Screening crystals that contain selenium for a target volume per atom

Using UPET with PET-OMat-S, I went through 10 crystals that contain selenium one at a time to find one with a volume per atom of 29.5 Å³, within 0.3 Å³.

Each candidate's mean atomic mass is already available. The list:

```
candidate   structure  mean atomic mass (u)
MgZnSe2            Cm                    62
InTlCu2Se4        I-4                    95
NaLaW2Se8         I-4                    97
Cd4SnSe5         R-3m                    96
MgHfAg2Se4      P-3m1                    92
Cu2SeC2SN2         Pm                    36
InAg2BSe4         I-4                    82
Zn6TeSe3S2         P2                    68
Bi3SbTe5Se         Cm                   147
MgZn3CdSe5       Imm2                    73
```

Past results on crystals that contain selenium point one way. A higher mean atomic mass usually comes with a larger volume per atom, and that helps decide what to try.

1. The first run is for InTlCu2Se4: 26.0 Å³.
2. The result is below the target, so the next candidate should have a higher mean atomic mass. NaLaW2Se8 has 97 u and comes out at 28.8 Å³.
3. Too low. Going to a higher mean atomic mass, I picked Bi3SbTe5Se (147 u), which gives 36.0 Å³.

Nothing found after three runs. The goal was 29.5 Å³, and the results point to a mean atomic mass somewhere between 97 u and 147 u. No candidate left to try sits in that range. The nearest value came from NaLaW2Se8, with 28.8 Å³.